Finding the thickness of a film with (110) faces that gives YScN2 (P4/mmm) a chosen electron affinity

For YScN2 (P4/mmm), I searched for the thickness of a film with (110) faces that gives an electron affinity of 2.721 eV within 0.040 eV, using calculations with HSE06 in VASP 6.6.1. All structures were taken from an earlier relaxation with PBE. Only 4.7, 7.1, 9.5 and 11.8 Å could be used as settings in my runs.

The first calculation was at 9.5 Å, and the result was 2.581 eV. The first result was too low. To see which direction would bring it up, I also calculated at 4.7 Å and got 1.956 eV. I had moved in the wrong direction, so my next run was at 11.8 Å, on the other side. The result was 2.702 eV. Because this result is within the tolerance of the target, I did not need any further runs.